For RbTiCuN2 (P-4m2), we look for the share of N replaced by P at which the density comes to 3.87 g/cm³, within 0.05 g/cm³. Each run is a calculation with MACE-MPA-0 in MACE 0.3.16. Calculations are available only at the following settings: 0, 25, 50, 75 and 100 %.

The search begins at 0 %, where the result is 4.36 g/cm³. Since the first run already sat at one end of the range of settings and its value was too high, the remaining candidates all lie on one side of it. Of these, 25 % comes next, and it gives 4.09 g/cm³.

From a straight line through the two most recent results, the target lies at about 45 %. So the next run is at 50 %, the nearest available setting. It gives 3.86 g/cm³. This lies close enough to the target, and we stop here.